Question: which of 13 crystals that contain iron reaches a net spin moment per atom of 1.23 μB, within 0.06 μB? I answer it one calculation at a time, with PBE in VASP 6.6.1. Known densities of states near the Fermi level of the candidates, from earlier calculations:

| candidate | structure | DOS within 0.2 eV of the Fermi level (states/eV per atom) |
|---|---|---|
| Y2Al3Fe | R-3m | 0.85 |
| La2FeCoO6 | P4/mmm | 0.55 |
| FeS | P4/nmm | 0.93 |
| Fe2CoSi | P4/mmm | 0.83 |
| Fe2NiPt | Cmmm | 0.64 |
| MnFe3Pd4 | I4/mmm | 0.89 |
| YHfFe2Co2 | Imm2 | 0.90 |
| Fe2Ni3 | P-3m1 | 1.14 |
| MnFeNiPt | Pmmm | 1.07 |
| CaFeCoBi2 | I-4m2 | 0.88 |
| Ca2ZrFeO6 | Fm-3m | 0.35 |
| KTaFeBiO6 | P4mm | 0.37 |
| FeCoNi | Imm2 | 1.13 |

Earlier results for crystals that contain iron show that those with a higher density of states near the Fermi level mostly have a larger net spin moment per atom. I use this to choose candidates.

I start with KTaFeBiO6. Its net spin moment per atom comes out at 0.38 μB. Below target. The next choice is Fe2CoSi, with a higher density of states near the Fermi level of 0.83 states/eV per atom, giving 1.26 μB. This crystal meets the target. Done after two runs.